### Screening crystals of space group C2 that contain oxygen for a target band gap

Which of 11 crystals of space group C2 that contain oxygen has a band gap of 6.378 eV, to within 0.100 eV? To answer this, the band gap is calculated candidate by candidate with rSCAN, using VASP 6.6.1. The structures used here were not relaxed in the present calculations but had previously been relaxed with PBEsol. The following table lists the mean atomic mass of each candidate, which is already known.

| candidate | mean atomic mass (u) |
|---|---|
| MgZn4CdO6 | 41.2 |
| SiGeO4 | 27.5 |
| SiO2 | 20.0 |
| Li2TaNbO6 | 38.4 |
| Si2SnO6 | 30.1 |
| Si2GeO6 | 25.0 |
| SnSiO4 | 35.1 |
| LaYNb2O8 | 45.1 |
| ZrSi2O6 | 27.0 |
| SiGeSn2O8 | 38.8 |
| Si4GeSnO12 | 27.5 |

Earlier results for crystals of space group C2 that contain oxygen show that those with a higher mean atomic mass mostly have a smaller band gap, and this guides the choice of the next candidate.

The first candidate is Si2SnO6, for which the band gap comes out as 3.990 eV.

Since the result lies below the target, we turn to a crystal with a lower mean atomic mass, namely SiO2 at 20.0 u. It gives 6.367 eV.

This lies within the tolerance around the target of 6.378 eV, so this crystal is the one sought, found after two runs.